The aim is to find the share of Si replaced by Ga at which SiGe (zinc blende) attains a lattice parameter a of 5.5740 Å, to within 0.0008 Å. Calculations with PBEsol in GPAW provide the answer. Runs are available at 0, 3.7, 6.25 and 12.5 % and at no other settings.

Starting at 0 %, we find 5.5569 Å. With the first run at the edge of the range and its value too low, every remaining candidate lies on one side. The search turns to 6.25 % and obtains 5.5647 Å. Drawing a straight line through the two latest results puts the target near 13.7 %. At 12.5 %, the closest setting on offer, the result is 5.5738 Å. With this result inside the tolerance, the search concludes.